**Adjusting pressure to reach a target density in H4C9N2O (C2/m)**

This search looks for the pressure that brings the density of H4C9N2O (C2/m) to 1.68 g/cm³ within 0.02 g/cm³. All runs use r2SCAN+D4 in the unnamed plane-wave code. At present, the calculations can be carried out at 0, 2, 4 and 6 GPa only.

Starting at 2 GPa, the calculation gives 1.85 g/cm³. The value so far is too high. Because pressure raises the density, the next run uses 0 GPa, which gives 1.68 g/cm³. That is close enough to 1.68 g/cm³, and the search stops after two runs.